Among 11 crystals of three elements, one with a maximum zone-centre phonon frequency without LO shift of 534.2 cm⁻¹ is sought. The tolerance is 30.0 cm⁻¹. Candidates are calculated one after the other with LDA in SIESTA. The mean atomic mass of every candidate is already known. It is listed below.

```
candidate          mean atomic mass (u)
Mg3Te2Se (I-4m2)                   67.8
TaBO4 (I4_1/amd)                   42.6
LiBiO3 (R-3)                       52.8
Al3As2P (I-4m2)                    43.6
MgIn2O4 (spinel)                   45.4
W2MoO9 (Cmmm)                      50.6
InCuO2 (R-3m)                      52.6
InCuO2 (P6_3/mmc)                  52.6
Ni2RuGe6 (P-3m1)                   72.7
CaCd3O4 (Pm-3m)                    55.2
ZnSn3O4 (R3m)                      60.7
```

Among crystals of three elements, a higher mean atomic mass mostly goes with a lower maximum zone-centre phonon frequency without LO shift. Earlier results show this. The choice of candidate follows from it.

A first calculation for MgIn2O4 gives 587.9 cm⁻¹. That is too high. The next candidate has a higher mean atomic mass. It is W2MoO9, with a mean atomic mass of 50.6 u. It gives 1001.9 cm⁻¹. The value for W2MoO9 lies further off than before. Other things besides the mean atomic mass matter. The search proceeds. Since the value is too high, the next candidate should have a higher mean atomic mass. That is Ni2RuGe6, at 72.7 u, and it yields 231.9 cm⁻¹. A linear estimate from the last two results points to a mean atomic mass near 64.0 u. The closest candidate left is ZnSn3O4, with 60.7 u. Its result is 534.9 cm⁻¹. It matches the target of 534.2 cm⁻¹. The search stops after four runs.